For LaClO (P4/nmm), I look for the pressure that brings the lattice parameter a to 4.0278 Å, with a tolerance of 0.0030 Å. Each run is a PET-MAD-S 1.6 calculation in UPET. For this question, I am limited to 0, 1.5, 3 and 4.5 GPa.

I start with a run at 0 GPa and obtain 4.0853 Å. My result is too high at this point. Since pressure usually shortens the lattice parameters, the next setting should be 1.5 GPa. It gives 4.0657 Å. The linear estimate from the last two runs puts the target at about 4.4 GPa. The nearest setting I can use is 4.5 GPa, and there I get 4.0280 Å. The result is close enough to the target, so I end the search after three runs.